At which biaxial strain in the (001) plane does CsPbF3 (cubic perovskite) have a band gap of 2.528 eV? A deviation of up to 0.010 eV is accepted. The search uses PBEsol calculations run in ABINIT. No runs can be made at settings other than -1.5, -0.75, 0, +0.75 and +1.5 %.

The first run is made at 0 %. It gives 2.619 eV. The value is too high. A single run cannot show the direction. So a second run is made at -1.5 %, giving 2.432 eV.

By a straight line through the last two points, the target lies near -0.73 %. -0.75 % is the nearest setting available. It yields 2.527 eV. This matches the target of 2.528 eV closely enough. The search ends.

Below, the runs are listed in the order in which they were carried out.

| strain (%) | band gap (eV) |
|---|---|
| 0 | 2.619 |
| -1.5 | 2.432 |
| -0.75 | 2.527 |